We looked for a crystal with a longitudinal speed of sound of 5.3 km/s, within 0.2 km/s, among 11 crystals of space group Pmmm that contain carbon. Each candidate was calculated in turn with PET-OMat-S in UPET.

Previous calculations supplied the volume per atom of all candidates, which are set out in the following table.

| candidate | volume per atom (Å³) |
|---|---|
| Cr3NiC4 | 8.438 |
| ErHfC4 | 10.319 |
| ErScC4 | 9.929 |
| Lu2FeCoC2 | 14.337 |
| NbCr3C4 | 9.394 |
| VCr3C4 | 8.571 |
| TiTa7C8 | 11.117 |
| ErTiC4 | 9.438 |
| Cr3FeC4 | 8.386 |
| Mg2Co3Ni3C2 | 10.850 |
| TiCrCN | 9.513 |

Earlier results for crystals of space group Pmmm that contain carbon had shown that those with a larger volume per atom mostly had a lower longitudinal speed of sound, and this guided the choice.

For Mg2Co3Ni3C2, the first candidate, the longitudinal speed of sound was 6.8 km/s. Since the result was too high, the search moved to TiTa7C8, a crystal with a larger volume per atom of 11.117 Å³. Its value was 6.5 km/s. The value lay above the target. The next candidate therefore had a larger volume per atom: Lu2FeCoC2, with 14.337 Å³, which gave 4.9 km/s. The search concluded after three runs without identifying the crystal. The interval from 11.117 Å³ to 14.337 Å³ was where its volume per atom should have fallen, as judged from the results and the rule that had directed the search. None of the untried candidates had a value in that range. The closest value recorded was 4.9 km/s, belonging to Lu2FeCoC2.